At which biaxial strain in the (001) plane does AgO (P4_2/mmc) have a density of 7.07 g/cm³, within 0.01 g/cm³? The calculations below, done with PBEsol in ABINIT 10.8.3, answer this. We can only run the calculations at -0.75, 0, +0.75 and +1.5 %.

I started at +0.75 %, which gives 7.13 g/cm³. The value so far is too high. Since stretching a crystal usually lowers its density, the next run was +1.5 %, which gave 7.08 g/cm³. That is within the tolerance of the target, so the search ends here.